For 10 crystals that contain tungsten, the task is to find one whose formation energy equals −0.6006 eV/atom within 0.0400 eV/atom, by calculating the formation energy of single candidates in SIESTA 5.4.2 with PBE.

The table below lists the volume per atom of the candidates, as determined in earlier calculations.

| candidate | structure | volume per atom (Å³) |
|---|---|---|
| CuIrWMo | Pmm2 | 14.577 |
| WMo5N6 | C2/m | 10.146 |
| Nb3W2 | Fmmm | 17.293 |
| TaNbW2 | C2/m | 17.083 |
| TaNb2WC4 | R3m | 11.100 |
| NbWMoSi6 | I4mm | 14.037 |
| Hf2RuWN4 | Pmmm | 11.074 |
| TiV2W3N6 | Imm2 | 9.691 |
| TaNbWC3 | P3m1 | 11.025 |
| TaW3O8 | Cmmm | 11.502 |

The choice of candidates is guided by earlier results for crystals that contain tungsten, in which a larger volume per atom mostly goes with a higher formation energy.

Starting with TaNbWC3, a value of −0.3834 eV/atom was obtained. Since the value was above the target, WMo5N6 was tried next, with a smaller volume per atom of 10.146 Å³. The result was −0.5806 eV/atom. A suitable crystal has been found in WMo5N6, with −0.5806 eV/atom, after two runs in total.